Target: a density of 11.71 g/cm³ for AgAuPd6Sn4 (C2/m), within 0.01 g/cm³. Calculations with PET-OMAD-S in UPET 0.3.1 search over biaxial strain in the (001) plane. Only the settings -2, -1, 0, +1 and +2 % are available for runs.

Run one: 0 %, with 11.64 g/cm³.

Because stretching a crystal usually lowers its density, a value that is too low points to −1 %. That setting gives 11.68 g/cm³.

On a straight line through the last two points, the target lies at about −1.8 %. A run at the nearest setting, −2 %, gives 11.71 g/cm³.

This is within tolerance of the target, 11.71 g/cm³, and the search ends after three runs.